How the minimum direct gap of ZnH6C2 (P2_1/c) depends on pressure

I ran HSE06+D3 in VASP 6.6.1 to find the pressure at which ZnH6C2 (P2_1/c) reaches a minimum direct gap of 5.685 eV. The tolerance was 0.006 eV. I can only run it at 0, 1, 2, 3 and 4 GPa.

Starting at 0 GPa, I got 5.761 eV. Since the first run already used a setting at the end of the range, there was nowhere to go but back. Its value had been too high. I moved to 2 GPa. That run gives 5.682 eV.

This is close enough to 5.685 eV. The search ends after two runs. An interpolation between the runs places exactly 5.685 eV near 1.92 GPa.